The question was at which pressure the Fermi velocity of In (I4/mmm) would be 15.228 ×10⁵ m/s, with a tolerance of 0.020 ×10⁵ m/s. It was answered by runs with PBEsol in FLEUR. The available settings were limited to 0, 0.5, 1 and 2 GPa, and no runs were made at other values.

The search began at 0 GPa, where the calculation gave 15.112 ×10⁵ m/s. The value from the first run was too low, and that run had already used a setting at the limit of the range. This left settings on one side only. The run with 0.5 GPa gave 15.240 ×10⁵ m/s. With 15.240 ×10⁵ m/s at 0.5 GPa, the target of 15.228 ×10⁵ m/s was met after two runs.